Using VASP 6.6.1 with PBE, we searched for the pressure that brought the lattice parameter c of ScPb2BiO6 (P4/mmm) to 8.3230 Å, within a tolerance of 0.0070 Å. Only the settings 0, 1.5, 3 and 6 GPa were available for the calculations.

The first run, at 3 GPa, gave 8.2869 Å. It is known that pressure usually shortens the lattice parameters. As the current value was too low, 1.5 GPa was tried next and yielded 8.3238 Å. The target of 8.3230 Å was thus met within the tolerance, and no further runs were made.